Let us ask at what pressure the lattice parameter b of PbSe (Cmcm) equals 11.6843 Å, allowing a tolerance of 0.0300 Å. The answer comes from calculations with rev-vdW-DF2, made in VASP 6.6.1. Calculations are available only at the following settings: 0, 1, 2, 3 and 4 GPa.

A first calculation at 0 GPa yields 11.9875 Å. It helps here to recall that pressure usually shortens the lattice parameters. The value obtained so far is too high, so the next run uses 2 GPa, on the side this indicates, and yields 11.6887 Å. This lies within the tolerance of the target, so the search ends after two runs.